# The effective electron mass of crystals that contain scandium and the choice of a crystal

The question is which of 11 crystals that contain scandium has an effective electron mass of 0.517 mₑ, within 0.020 mₑ. The effective electron mass is calculated with PBEsol in Quantum ESPRESSO, one candidate at a time.

The following table gives, for each candidate, the minimum direct gap obtained in earlier calculations.

```
candidate,structure,minimum direct gap (eV)
YSc2InN4,P4mm,0.325
Sc2AlGaN4,Pmmm,0.737
Y2ScAlO6,P4/mmm,2.358
ScAl4BN6,P3m1,2.377
CsScTl2F6,I4/m,4.154
Sc2AlInN4,R-3m,2.038
ScInO3,R32,3.112
Y2Sc2AlN5,Cm,0.831
Sc2TaNbO8,Immm,2.312
ScInBN3,P3m1,1.498
ScAl2GaO6,P-3m1,3.393
```

In crystals that contain scandium, as earlier results show, the effective electron mass mostly rises with the minimum direct gap, being larger where the minimum direct gap is larger, and the choice follows this. The calculation for Sc2AlGaN4, taken first, yields 0.265 mₑ. Since the result is too low, Sc2AlInN4 is taken next, with its larger minimum direct gap of 2.038 eV. It gives 0.526 mₑ. This crystal matches the target, and the search ends here.